Using SevenNet-0 in SevenNet 0.13.0, we seek the biaxial strain in the (10-10) plane for which the in-plane stress of HfSiO4 (P-6m2) comes to 1.620 GPa, allowing a tolerance of 0.200 GPa. Runs were possible at -2, -1, +1 and +2 % and at no other settings, which limits the question to these points.

Starting at -2 %, the calculation returns -2.151 GPa. The value so far was too low. Because more stretching needs more tensile stress, the next run used +1 %, which gave 1.148 GPa. The direction was right, the distance not yet sufficient, so the next run at +2 % gives 2.329 GPa. Although the results for the adjacent settings +1 % and +2 % enclose the target of 1.620 GPa, both lie outside the tolerance, so the search found no suitable setting. The closest is +1 %, with 1.148 GPa, and a straight-line estimate puts the crossing at about +1.4 %.

All of these runs are collected in the following table in the order in which they were carried out.

| strain (%) | in-plane stress (GPa) |
|---|---|
| -2 | -2.151 |
| 1 | 1.148 |
| 2 | 2.329 |